**Tuning Mg3BN3 (P4/mmm) to a chosen maximum zone-centre phonon frequency without LO shift by varying the biaxial strain in the (100) plane**

For Mg3BN3 (P4/mmm), we look for the biaxial strain in the (100) plane at which the maximum zone-centre phonon frequency without LO shift comes to 1759.7 cm⁻¹ within 2.0 cm⁻¹. All runs use PBEsol and are done in Quantum ESPRESSO. Runs can be done at -0.75, 0, +0.75 and +1.5 %, but not at any setting in between or beyond.

We start at 0 % and get 1747.8 cm⁻¹. The value is below the target, but one run alone cannot tell us which way to move. A second run at -0.75 % gives 1758.3 cm⁻¹. That meets the target of 1759.7 cm⁻¹. The search is complete after two runs.